# Dependence of the volume per atom of Sc2TaVO8 (I-4) on biaxial strain in the (001) plane

For Sc2TaVO8 (I-4), the biaxial strain in the (001) plane is sought at which the volume per atom equals 11.005 Å³, with a tolerance of 0.030 Å³. The values are obtained from calculations with r2SCAN+rVV10 in the unnamed plane-wave code. Only the settings -1.5, 0, +1.5 and +3 % are accessible to calculation.

The starting point is 0 %, which gives 10.587 Å³.
The result so far is too low. The relation that stretching a crystal usually gives it more volume determines the side on which the search continues, and the calculation at +3 % yields 11.007 Å³.
The target is thereby reached within the tolerance, and the search closes after two runs.
An interpolation between the runs indicates that exactly 11.005 Å³ corresponds to about +2.99 %.